# Finding a crystal with a set density among crystals that contain titanium

The task was to find, among 13 crystals that contain titanium, one whose density was 5.292 g/cm³ within 0.200 g/cm³. Candidates were calculated one at a time with revPBE in SIESTA 5.4.2. Each candidate's mean atomic mass, known beforehand, is listed here.

| candidate | structure | mean atomic mass (u) |
|---|---|---|
| TiMoN2 | P-3m1 | 43.0 |
| ZrTiNbN3 | I4mm | 45.7 |
| Sc2TiAgN4 | P-6m2 | 37.7 |
| TiC | rock salt | 29.9 |
| TiTaGe4 | F222 | 86.6 |
| Ti2SnPbO6 | P4/mmm | 51.8 |
| BaSrTi2O6 | P4/mmm | 41.7 |
| TiCoSi | P-62m | 45.0 |
| TiSi | Cmmm | 38.0 |
| TiO2 | rutile | 26.6 |
| Ti2SnPb3O9 | Cmmm | 65.3 |
| CaTi2O4 | Cmcm | 28.5 |
| HfTi3N4 | Cmmm | 47.3 |

In earlier results for crystals that contain titanium, the density was mostly higher when the mean atomic mass was higher. The candidates were chosen with this in mind. First, TiSi was calculated and gave 4.231 g/cm³. Since the result was too low, we chose HfTi3N4, with a higher mean atomic mass of 47.3 u. It gave 7.531 g/cm³. Following a straight line through the last two points to a mean atomic mass of about 41.0 u, we chose BaSrTi2O6 (41.7 u). The result was 5.395 g/cm³. It met the target of 5.292 g/cm³, so no further crystals were examined.